For Mg2ZnCdO4 (Pm), the biaxial strain in the (001) plane giving a mean nearest-neighbour distance of 1.9966 Å, to within 0.0007 Å, was sought through a series of calculations with PBEsol in VASP. Only the settings -0.8, 0, +0.8 and +1.6 % were open to calculation.

At 0 %, the starting point, the result was 1.9914 Å.

+0.8 % was tried next and gave 1.9963 Å. It had been chosen because the value was too low and because stretching a crystal usually moves its atoms apart. This lay within the tolerance, and no further settings were tried.